Screening crystals of space group Cm for a target maximum zone-centre phonon frequency without LO shift

Which of 13 crystals of space group Cm has a maximum zone-centre phonon frequency without LO shift within 20.0 cm⁻¹ of 600.9 cm⁻¹? Candidates are calculated one by one with PET-OMAD-S in UPET.

Earlier calculations provide the volume per atom of all candidates. They are collected in the table below.

\begin{tabular}{lr}
\hline
candidate & volume per atom (Å³) \\
\hline
AlGa5N6 & 11.23 \\
ScAl2B5P8 & 14.55 \\
ZnCd2Hg2S5 & 23.71 \\
TaWCN & 10.52 \\
PdWSi & 14.29 \\
Y3Al3In2N8 & 11.69 \\
ZnCdHgTe3 & 32.14 \\
InBN2 & 10.12 \\
Sc4AlInN6 & 10.93 \\
YSc3InN5 & 12.05 \\
Al2InSbP2 & 24.54 \\
Sn9C & 29.94 \\
TaW2Si3 & 14.67 \\
\hline
\end{tabular}

The candidates are crystals of space group Cm. For such crystals of space group Cm, earlier results link a larger volume per atom with a lower maximum zone-centre phonon frequency without LO shift in most cases. The choice relies on this link.

The search starts with ZnCdHgTe3, which gives 177.2 cm⁻¹.

The result is too low, so the next candidate has a smaller volume per atom: TaW2Si3, at 14.67 Å³. It gives 457.2 cm⁻¹.

Below target. Next is InBN2, chosen for its smaller volume per atom (10.12 Å³), with the result 1045.9 cm⁻¹.

On a linear estimate, the target corresponds to a volume per atom of about 13.56 Å³. Among the candidates not yet tried, PdWSi is closest with 14.29 Å³. Its result is 416.2 cm⁻¹.

Fitting a straight line to the last two points gives a target volume per atom near 13.07 Å³. YSc3InN5, with 12.05 Å³, is the nearest candidate left and gives 613.9 cm⁻¹.

This is within the tolerance. The search ends after five runs with this crystal.